For B4PN3 (R-3m), we ask which number of layers gives a minimum direct gap of 3.379 eV, with a tolerance of 0.030 eV, and answer it with LDA runs in CP2K 2026.2. Runs can be performed at 1, 2, 3 and 5 layers, but not at any intermediate setting.

A first run at 2 layers gives 3.098 eV. The value is below the target. A second run at 5 layers is needed to find the direction, and gives 2.782 eV.

We reverse direction and run at 1 layer, obtaining 3.374 eV. The result falls within the tolerance, and no further runs are needed.